The aim is a mean nearest-neighbour distance of 2.4595 Å for GaAs (zinc blende), within 0.0004 Å, by changing the strain along [111] under uniaxial stress. Each setting was calculated with r2SCAN, using VASP. One thing to be aware of is that the setting cannot be varied freely. Runs are possible at 0, +1.2, +2.4 and +3.6 % and at no other values.

At 0 %, the starting point, the result is 2.4539 Å. The current result is too low, and stretching a crystal usually moves its atoms apart. Putting those two together, the next setting to try was +2.4 %. It gave 2.4593 Å. That is close enough to 2.4595 Å, so no further runs were needed.